There are 12 crystals that contain nitrogen to choose from. The aim is a Young's modulus of 197 GPa, within 10 GPa. Candidates are calculated one after the other with MACE-MPA-0 in MACE 0.3.16.

The volume per atom of each candidate is known from earlier calculations. The values are listed below.

| candidate | volume per atom (Å³) |
|---|---|
| SnN (rock salt) | 14.76 |
| Ta2Nb4C3N3 (Pm) | 11.30 |
| Al6As3P2N (P3m1) | 20.33 |
| Al2PN (Ima2) | 15.04 |
| TiTa2Nb2N5 (C2/m) | 10.69 |
| ZrHf2TiC2N2 (P4/mmm) | 11.69 |
| Ti2MnCN2 (P3m1) | 9.16 |
| ZrHf3N4 (Pm-3m) | 11.79 |
| Hf3N4 (Fd-3m) | 13.12 |
| AlGaIn2N4 (P-42m) | 13.32 |
| Hf2CrN3 (C2/m) | 10.69 |
| Si3N4 (Fd-3m) | 8.52 |

For crystals that contain nitrogen, earlier results indicate that the volume per atom and the Young's modulus tend to move in opposite directions. This informs which candidate to try. The search starts with Ti2MnCN2, which gives 338 GPa. The result lies above the target. We therefore turn to a crystal with a larger volume per atom: ZrHf3N4, at 11.79 Å³. Its value is 327 GPa. The value is too high. A larger volume per atom is called for, so SnN comes next (14.76 Å³). The result is 157 GPa. A linear estimate from the last two results points to a volume per atom near 14.06 Å³. The closest candidate left is AlGaIn2N4, with 13.32 Å³. Its value is 164 GPa. This is too low. The next candidate should have a smaller volume per atom. We take Hf3N4, with a volume per atom of 13.12 Å³. It gives 202 GPa. The calculation for Hf3N4 gives 202 GPa, which meets the target of 197 GPa. This required five runs.